## Pressure and the mean nearest-neighbour distance of ScAlGa2N4 (P-42m)

We search for the pressure that brings the mean nearest-neighbour distance of ScAlGa2N4 (P-42m) to 1.9086 Å within 0.0020 Å, using PBEsol in VASP. The setup permits calculations at 0, 4, 8, 12 and 16 GPa and at no other settings.

A first calculation at 0 GPa returns 1.9422 Å. The current result is too high, and pressure usually brings the atoms closer together. The search therefore tries 8 GPa next and obtains 1.9152 Å. The direction is right and the step too small. A run further on, at 12 GPa, yields 1.9033 Å. No setting meets the tolerance. The target of 1.9086 Å lies between the results for the neighbouring settings 8 GPa and 12 GPa, but neither result comes close enough. The nearer one is 12 GPa, with 1.9033 Å, and a straight line between the two results reaches the target at about 10.2 GPa.